At which strain along [11-20] under uniaxial stress does the mean nearest-neighbour distance of LiTaO3 (R3c) reach 1.9487 Å, within 0.0004 Å? Calculations with PBEsol in VASP 6.6.1 answer this. Runs are available only at -2, -1, 0, +1 and +2 %.

The first run, at 0 %, gives 1.9453 Å. It is known that stretching a crystal usually moves its atoms apart. The value so far being too low, +2 % was chosen next and gave 1.9495 Å. A setting between 0 % and +2 %, +1 %, is tried next because the target lies there. It gives 1.9473 Å. Settings +1 % and +2 % are neighbours, and the target of 1.9487 Å lies between their results. Neither result falls within the tolerance. The closest is +2 %, with 1.9495 Å. A linear interpolation between the two reaches the target at about +1.6 %.